Calculations with LDA in CP2K 2026.2 were used to establish at which number of layers the electron affinity of ZrSe2 (CdI2 type) comes to 5.50 eV, with a tolerance of 0.01 eV. Runs can be carried out at 1, 2, 3 and 5 layers and at no other settings.

Starting at 1 layer gave 5.36 eV. A value that was too low was obtained with the first run, which used an extreme setting. Settings on one side only are left to be tried. 3 layers was run next and yielded 5.47 eV. The step was too small. A run further along, at 5 layers, resulted in 5.50 eV. This lies within the tolerance, and the search was completed.